Among 15 crystals that contain tellurium, which has a density of 9.81 g/cm³? We accept a deviation of 0.20 g/cm³. The density comes from PBE calculations in VASP, one candidate at a time.

The candidates and their known mean atomic mass are as follows.

<table>
<tr><th>candidate</th><th>mean atomic mass (u)</th></tr>
<tr><td>Mg2TeS (R3m)</td><td>52</td></tr>
<tr><td>YTiTe3 (cubic perovskite)</td><td>104</td></tr>
<tr><td>Ge2Sb2Te (P4/mmm)</td><td>103</td></tr>
<tr><td>TiTe2 (Pnnm)</td><td>101</td></tr>
<tr><td>Na2V2Te3 (P4/mmm)</td><td>76</td></tr>
<tr><td>WTe3 (Cu3Au type)</td><td>142</td></tr>
<tr><td>BaTe (P4mm)</td><td>132</td></tr>
<tr><td>ScSbTe4 (F-43m)</td><td>113</td></tr>
<tr><td>BeTe2 (CdI2 type)</td><td>88</td></tr>
<tr><td>Ga2TeS5 (F-43m)</td><td>53</td></tr>
<tr><td>Sn3Te (Im-3m)</td><td>121</td></tr>
<tr><td>P2Te (Cmcm)</td><td>63</td></tr>
<tr><td>Mg3ZnTe4 (P2)</td><td>81</td></tr>
<tr><td>Te2O (P6/mmm)</td><td>90</td></tr>
<tr><td>Sc2GeTe2 (P4/mmm)</td><td>84</td></tr>
</table>

In crystals that contain tellurium, a higher mean atomic mass tends to come with a higher density. Earlier results show this, and it steers the next pick.

The first calculation, for Mg2TeS, gives a density of 3.06 g/cm³. That is too low. So we take a crystal with a higher mean atomic mass: WTe3, at 142 u. It gives 9.83 g/cm³. The target was 9.81 g/cm³, and this crystal meets it. We stop after two runs.